Among 11 crystals that contain mercury, one with a Debye temperature of 201 K to within 4 K is sought. Each candidate in turn is calculated with Stillinger-Weber in LAMMPS.

The volume per atom of every candidate is known from previous calculations and is collected in the following table.

```
candidate    structure  volume per atom (Å³)
Hg5SeS4            R3m                  25.7
ZnCdHg4Se6          Cm                  27.1
Cd5HgSeS5         P31m                  25.3
Zn3Hg3TeS5        P3m1                  23.8
Zn3HgSeS3           Pm                  21.9
Zn2CdHg2Te5         Cm                  31.5
Zn3Hg3Te5S        P3m1                  29.1
Hg4TeSe2S           Cm                  28.6
Hg4Te3Se         I-42m                  32.2
HgS           wurtzite                  25.1
Hg6TeSe4S         P3m1                  28.4
```

For crystals that contain mercury, previous results indicate that the Debye temperature is mostly lower where the volume per atom is larger. The search uses this to select candidates.

The first candidate is Hg4TeSe2S, whose Debye temperature comes out as 163 K. Too low a result calls for a smaller volume per atom. The choice falls on Hg5SeS4, whose volume per atom is 25.7 Å³, and it gives 194 K. The last two results, joined by a straight line, point to a volume per atom of about 25.0 Å³. The next candidate is HgS, whose volume per atom of 25.1 Å³ comes closest, and it gives 203 K. This crystal is therefore the one sought, and the search ends.